There are 10 crystals of space group P-3m1 to choose from. We look for one with a density of 4.03 g/cm³, within 0.20 g/cm³. The density is calculated with PBE in VASP 6.6.1, one candidate at a time.

We already have the mean atomic mass of each candidate. The table shows these values.

<table>
<tr><th>candidate</th><th>mean atomic mass (u)</th></tr>
<tr><td>Al2SiF2</td><td>24.01</td></tr>
<tr><td>Zr3O2</td><td>61.13</td></tr>
<tr><td>Mg5Se2</td><td>39.92</td></tr>
<tr><td>Mg5ZnO6</td><td>23.57</td></tr>
<tr><td>Be2CdO3</td><td>29.74</td></tr>
<tr><td>Ge2Sb2Te5</td><td>114.09</td></tr>
<tr><td>Li3Ge2</td><td>33.22</td></tr>
<tr><td>Cu4Bi2S</td><td>100.60</td></tr>
<tr><td>Li2Cl3</td><td>24.05</td></tr>
<tr><td>Cu3F2</td><td>45.73</td></tr>
</table>

We know something about crystals of space group P-3m1 from earlier results. Their mean atomic mass and density mostly rise together. So a candidate with a higher mean atomic mass likely has a higher density. The first candidate is Cu4Bi2S. Its density comes out as 8.71 g/cm³. The last result is too high. We therefore try Be2CdO3, whose mean atomic mass of 29.74 u is lower. This gives 5.88 g/cm³. We are above the target. Next is Mg5ZnO6, with a lower mean atomic mass of 23.57 u. Its result is 4.06 g/cm³. This is the crystal we were looking for. The search stops here.